Which of 8 films with (010) faces that contain sulfur has an ionisation energy of 5.748 eV, within 0.040 eV? You calculate the ionisation energy for one candidate at a time with PBE in CP2K. The following table shows, for each candidate, the mean nearest-neighbour distance that earlier calculations report.

```
candidate       crystal structure                     film  mean nearest-neighbour distance (Å)
BaSn2PbS4(010)                  –  12 Å, Pb at the surface                                2.689
SnS(010)                     Pnma                    8.1 Å                                2.582
AlAgSeS(010)                   Cc                    8.2 Å                                2.373
GeSnTeS(010)                   Cm                    8.4 Å                                2.625
BaSrSn2S4(010)                  –  12 Å, Sr at the surface                                2.721
Ge2TeS(010)                    Cm                   16.1 Å                                2.530
BaSnS2(010)                     –  12 Å, Ba at the surface                                2.733
BaCaSn2S4(010)                  –  12 Å, Ca at the surface                                2.699
```

We pick candidates with a simple rule that holds for films with (010) faces that contain sulfur: a larger mean nearest-neighbour distance usually comes with a lower ionisation energy.

The first candidate is GeSnTeS(010), and its ionisation energy comes out as 4.819 eV. The result lies below the target. You move to a smaller mean nearest-neighbour distance and pick AlAgSeS(010) (2.373 Å), which yields 5.771 eV. The value is close enough to 5.748 eV, so this crystal is the answer.